Among 9 crystals that contain lead, one with a minimum direct gap of 2.71 eV, within 0.08 eV, is to be found. Candidates are calculated one at a time with PBEsol in SIESTA. Known formation energy of the candidates, from previous calculations:

| candidate | formation energy (eV/atom) |
|---|---|
| ScNbPb2O6 (Amm2) | −2.4506 |
| ZnPb4Se5 (I-4m2) | −0.3268 |
| Pb2SeS (R-3m) | −0.6225 |
| CdSnPbSe3 (P3m1) | −0.5242 |
| Pb5SeS4 (I-4m2) | −0.3447 |
| ZrAl2PbO6 (R32) | −2.6753 |
| Pb4TeSeS2 (C2/m) | −0.5568 |
| Pb7Se5S2 (R-3m) | −0.6192 |
| Sr2HfPbO6 (Amm2) | −2.6302 |

The choice was guided by earlier results for crystals that contain lead: where the formation energy is higher, the minimum direct gap is mostly smaller. ScNbPb2O6 is calculated first. Its minimum direct gap comes out as 2.44 eV. Too low. Next comes ZrAl2PbO6, whose formation energy is lower (−2.6753 eV/atom). Result: 2.76 eV. This crystal is the one sought, and the search ends.